The band gap of GaIn3AsP3 (Cm) should come to 1.11 eV (tolerance 0.04 eV). The share of In replaced by Al is varied, and each setting is calculated with PBE+D3 in SIESTA. The crystal structures were relaxed beforehand with r2SCAN. We can set up runs at 0, 33.3, 50, 83.3 and 100 % and at no other setting.

At 33.3 % the result is 1.00 eV.

Since the value is too low and the trend is unknown, a test run follows at 50 %: 1.19 eV.

Neither 33.3 % nor 50 % comes within the tolerance, though 1.11 eV lies between their results and no setting lies between them. Nearest: 50 %, with 1.19 eV. Drawing a straight line between the results gives about 43 %.